# The minimum direct gap of films with (010) faces and the closest match to a target

Among 10 films with (010) faces, which one reaches a minimum direct gap of 1.941 eV within 0.050 eV? r2SCAN calculations in VASP test one candidate at a time. The following table lists the mean nearest-neighbour distance for every candidate, taken from earlier calculations.

```
candidate	crystal structure	film	mean nearest-neighbour distance (Å)
Al3AsP2(010)	Imm2	17.6 Å	2.3638
Cd5HgS6(010)	Cm	6.3 Å	2.4922
TlBS3(010)	P2_1/c	11.8 Å	2.1577
ScAlN2(010)	Cm	15.2 Å	1.9128
BiSI(010)	Pnma	6.2 Å	2.7036
HfGeO4(010)	Cmmm	13.3 Å	1.9174
V2CdO6(010)	C2/m	3.6 Å	1.7437
CsO(010)	Immm	12.7 Å	2.2056
InI(010)	Cmcm	18.6 Å	3.2116
Al2InSb3(010)	Imm2	6.7 Å	2.6980
```

The search is guided by a trend seen in earlier results for films with (010) faces: where the mean nearest-neighbour distance is larger, the minimum direct gap is mostly smaller.

The first candidate is CsO(010), with a minimum direct gap of 1.629 eV. This is too low, so the next candidate has a smaller mean nearest-neighbour distance: HfGeO4(010), at 1.9174 Å. It gives 1.970 eV. The result lies within the tolerance, so this crystal is the one sought. The search took two runs.